## Dependence of the volume per atom of Ga3In4As7 (C2) on share of Ga replaced by Al

We searched for the share of Ga replaced by Al at which the volume per atom of Ga3In4As7 (C2) equals 25.79 Å³ to within 0.01 Å³. All runs used PBEsol as implemented in GPAW. No setting other than 0, 33.3, 66.7 and 100 % is accessible to the calculations.

The initial run at 33.3 % resulted in 25.75 Å³. The value was too low, but one run cannot show the direction. We therefore ran a second calculation at 0 % and obtained 25.80 Å³. This meets the tolerance. In total, the search required two runs. From interpolation between the runs, exactly 25.79 Å³ corresponds to about 6.7 %.